# The biaxial strain in the (100) plane required for a given strain normal to the plane of TiSe2O6 (P2_1/c)

Calculations with SevenNet-0 in SevenNet are used to find the biaxial strain in the (100) plane at which the strain normal to the plane of TiSe2O6 (P2_1/c) comes to -1.675 %, allowing a deviation of 0.200 %. Calculations can be performed only at the following settings: -3, -1.5, +1.5 and +3 %.

A first calculation at -3 % yields 1.835 %. The next run uses -1.5 % and gives 0.937 %. This setting was chosen because the value so far was too high, and a crystal that is stretched in a plane usually gets thinner across it. According to a straight line through the last two points, the target lies at about +2.9 %. Of the available settings, +3 % is nearest. It yields -2.160 %. Since the results at -1.5 % and +3 % lie on either side of the target, a setting between them, +1.5 %, is chosen next. The value obtained is -1.013 %. No available setting meets the tolerance. The results for +1.5 % and +3 %, which are neighbours, enclose the target of -1.675 %, and linear interpolation between them places it at about +2.4 %. The nearest result is that of +3 %, namely -2.160 %.